Selecting by volume per atom among crystals that contain zirconium

I sought, among 9 crystals that contain zirconium, a crystal with a volume per atom of 15.4 Å³ within 0.3 Å³. The volume per atom was computed with BLYP in VASP, one candidate at a time. For each candidate the mean atomic mass is already known. It is listed in the following table.

| candidate | structure | mean atomic mass (u) |
|---|---|---|
| ZrO2 | P4_2/nmc | 41 |
| BaZrO3 | cubic perovskite | 55 |
| ZrN | rock salt | 53 |
| Zr3Ge | Fm-3m | 87 |
| ZrB | P4/mmm | 51 |
| ZrO2 | fluorite | 41 |
| ZrS | rock salt | 62 |
| ZrB2 | P6/mmm | 38 |
| ZrB | rock salt | 51 |

For crystals that contain zirconium, previous results indicate that the volume per atom is mostly larger when the mean atomic mass is higher. This tells me which candidate to take next.

A first calculation, for ZrN, gives 12.6 Å³. The result is below the target. Moving to a higher mean atomic mass, I took ZrS, at 62 u, which gives 18.9 Å³. A straight line through the last two results puts the target at a mean atomic mass of about 57 u. Of the remaining candidates, BaZrO3 comes nearest, at 55 u, and it gives 15.7 Å³. I stop here, since this crystal meets the target of 15.4 Å³.